**Search over the strain along [1-100] under uniaxial stress for a specified volume per atom in Li8GeO6 (P6_3cm)**

For Li8GeO6 (P6_3cm), we look for the strain along [1-100] under uniaxial stress giving a volume per atom of 9.37 Å³, accepting results within 0.01 Å³. The calculations use r2SCAN in the unnamed code. Runs are possible at 0, +1.5, +3 and +4.5 % and at no other setting.

A first calculation at 0 % returns 9.23 Å³.

At this point the result is too low. It is known that stretching a crystal usually gives it more volume, so the search moves to +1.5 %, obtaining 9.30 Å³.

The last two runs, joined by a straight line, point to about +3.0 %. Running at the nearest available setting, +3 %, gives 9.37 Å³.

This lies within the tolerance, so the search ends.